At which pressure does the mean nearest-neighbour distance of Cu2Se (Pn-3m) come to 2.2189 Å, within 0.0030 Å? This is determined here by calculations with PET-OMat-S, carried out in UPET. Only the settings 0, 1.5, 3 and 4.5 GPa were available for the runs.

A first calculation at 0 GPa returns 2.2550 Å.

At this point the result is too high. It is known that pressure usually brings the atoms closer together. This points the search toward 3 GPa, where the value is 2.2191 Å.

This is within the tolerance of the target, so the search ends here.